The target is a mean nearest-neighbour distance of 2.2403 Å for YSc2InN4 (I-4m2), within 0.0004 Å. The setting to vary is the biaxial strain in the (001) plane. Each run uses MACE-MPA-0+D3(BJ) in MACE. The choice of setting is limited to -2, -1, 0, +1 and +2 %.

The first run is at -2 %. It gives 2.2461 Å. Run one used an end setting and came out too high. That leaves settings on one side only. Next is 0 %, which gives 2.2422 Å.

The last two runs give a straight line. It reaches the target at about +1.0 %. We run at +1 %, the nearest setting, and get 2.2401 Å. The value lies within the tolerance, so we stop.

The table below lists all runs in the order in which they were made.

| strain (%) | mean nearest-neighbour distance (Å) |
|---|---|
| -2 | 2.2461 |
| 0 | 2.2422 |
| 1 | 2.2401 |